Among 10 crystals with the zinc-blende structure, the task is to find a crystal whose refractive index is 2.757 to within 0.040. The refractive index is calculated with LDA, in VASP, candidate by candidate.

Earlier calculations supply the band gap for the candidates, tabulated here.

```
candidate  band gap (eV)
AlP                 1.43
ZnS                 2.13
BeTe                1.78
AlAs                1.32
BN                  4.38
BSb                 0.70
LiF                 7.93
BaS                 2.51
BeSe                2.40
AlN                 3.23
```

Earlier results suggest that, within crystals with the zinc-blende structure, the refractive index is mostly lower where the band gap is larger. This informs the next choice.

1. First comes AlN. Its refractive index is 2.132.
2. The last result is too low, so a crystal with a smaller band gap comes next: BSb, at 0.70 eV. It gives 3.309.
3. Drawing a straight line through the last two points gives a band gap of roughly 1.89 eV. Nearest among the rest is BeTe (1.78 eV), yielding 2.737.

The result is close enough to the target, and the search among crystals stops here.